### Matching a prescribed band gap within crystals of space group C2/m

Among 14 crystals of space group C2/m, one with a band gap of 2.0 eV within 0.2 eV is sought. Candidates are calculated one after another using HSE06 in VASP. A relaxation with PBEsol preceded these calculations and supplied the crystal structures. The candidates and their previously known mean atomic mass are as follows.

| candidate | mean atomic mass (u) |
|---|---|
| Fe2Sb2O7 | 42 |
| YAlInN3 | 45 |
| Cr2CuO3 | 36 |
| TiO2 | 27 |
| WMoO5 | 51 |
| Ba2LaSbO6 | 63 |
| FeRuBi2O6 | 67 |
| Sc4AlInN6 | 34 |
| Li5SbO5 | 21 |
| BiTeS | 123 |
| Sn2OF5 | 44 |
| Cs4NiPdAs4 | 100 |
| SiSn3O8 | 43 |
| BaSrMg4Sb4 | 81 |

Earlier calculations on crystals of space group C2/m indicate that mean atomic mass and band gap mostly move in opposite directions: a higher mean atomic mass usually accompanies a smaller band gap. The candidates are chosen accordingly.

1. Calculated first, BiTeS has a band gap of 0.0 eV.
2. The value lies below the target. The search therefore moves to Cs4NiPdAs4, with a lower mean atomic mass of 100 u, and obtains 1.3 eV.
3. Joining the two latest results by a straight line gives a mean atomic mass of roughly 88 u for the target. Among those left, BaSrMg4Sb4 (81 u) is nearest, and its result is 1.5 eV.
4. A straight line through the last two results places the target at a mean atomic mass of about 33 u. Of the remaining candidates, Sc4AlInN6 comes closest (34 u) and gives 2.1 eV.

This crystal is therefore the one sought, and the search ends.